## Determination of the biaxial strain in its plane that sets the band gap of InSe (single layer)

Target: a band gap of 1.879 eV for InSe (single layer), within 0.030 eV. Parameter: biaxial strain in its plane. Method: TPSS in VASP. Settings other than -1.5, -0.75, 0, +0.75 and +1.5 % cannot be run.

At 0 %, the calculated value is 1.624 eV.
The value is too low, and the direction of change is not yet known, so a second run is made at +1.5 %, giving 1.371 eV.
The linear estimate is -1.51 %. The next run is therefore at -1.5 %, and it gives 1.889 eV.
This meets the target of 1.879 eV within the tolerance, and the search stops here.